To establish the biaxial strain in the (0001) plane at which the in-plane stress of GaN (wurtzite) equaled 6.3 GPa to within 0.6 GPa, a series of Tersoff calculations was run in LAMMPS 22 Jul 2025. Only the settings -1.5, -0.75, +0.75 and +1.5 % were available for the calculations.

A first calculation was performed at -0.75 % and yielded -3.2 GPa. The value obtained so far was too low. Since more stretching needs more tensile stress, the search moved to +1.5 %, which gave 6.1 GPa. The target of 6.3 GPa was thus met within the tolerance, and no further runs were made.